Calculations with SCAN in GPAW 26.7.0 are made one candidate at a time to find which of 13 crystals of three elements has a minimum direct gap of 2.342 eV, within 0.100 eV.

Each candidate is listed below with its mean atomic mass, which is already known.

```
candidate,mean atomic mass (u)
CuBSe2 (I-42d),58.07
GeSiC2 (R3m),31.18
NaGaS2 (I-42d),39.21
In2AsP (R3m),83.88
KZnP (P-6m2),45.15
Cd2TeSe (P3m1),107.85
NaSrAs (half-Heusler),61.84
Cd3TeSe2 (I-4m2),103.80
ZnCd3S4 (P-43m),66.36
SrTiO3 (P4mm),36.70
GaAlP2 (P-4m2),39.66
LiInO2 (P-6m2),38.44
BaTiO3 (Amm2),46.64
```

As a guide, earlier data on crystals of three elements show that the minimum direct gap is mostly smaller for those whose mean atomic mass is higher.

The first candidate is Cd3TeSe2, with a calculated minimum direct gap of 0.822 eV.

Too low. Moving to a lower mean atomic mass, the next candidate is NaSrAs (61.84 u), with a result of 1.922 eV.

A straight line through the last two results puts the target at a mean atomic mass of about 45.82 u. Of the remaining candidates, KZnP comes nearest (45.15 u) and gives 1.327 eV.

The result of KZnP did not follow the working rule and moved away from the target. Other factors besides the mean atomic mass are involved, and further candidates are calculated. Since the value falls short of the target, a crystal with a lower mean atomic mass is chosen next. This is GeSiC2, at 31.18 u, which gives 2.375 eV.

The result agrees with the target of 2.342 eV within the tolerance. The search ends with this crystal.